Among 17 crystals that contain lanthanum, one with a formation energy of −2.92 eV/atom, within 0.10 eV/atom, is sought. Candidates are calculated one at a time with PBEsol in the unnamed code.

The following table gives, for each candidate, the volume per atom obtained in earlier calculations.

```
candidate              volume per atom (Å³)
La2SiGeO7 (Cm)                         15.1
La2CuAu (P4/mmm)                       24.3
La2Ag2Si3O10 (I4/mmm)                  10.9
PaBa2LaO6 (Fm-3m)                      18.1
La2AuPt3Si2Sn2 (C2)                    20.9
LaSc2S4I (P4/mmm)                      29.7
LaYSe3 (Pnma)                          27.3
LaYPt4Si4 (P4mm)                       17.4
La2Pd2Bi (P4/mbm)                      24.5
LaVO4 (I4_1/amd)                       14.9
LaNbO4 (P-4m2)                         12.3
LaScIn2O6 (P-6m2)                      14.6
LaFe2BiO6 (R32)                        11.1
LaAs (rock salt)                       28.5
RbLaSeO (Pmm2)                         31.2
LaYSc2O6 (P4/mmm)                      12.8
La4SnPb3O4 (I4mm)                      23.3
```

Earlier results for crystals that contain lanthanum show that those with a larger volume per atom mostly have a higher formation energy. The choice of candidate follows this rule.

1. For LaVO4, the first candidate, the formation energy comes out as −3.09 eV/atom.
2. The result is too low, which points to a larger volume per atom. The next candidate is therefore La2SiGeO7, with a volume per atom of 15.1 Å³, and it gives −2.91 eV/atom.

This crystal matches the target, and the search ends here.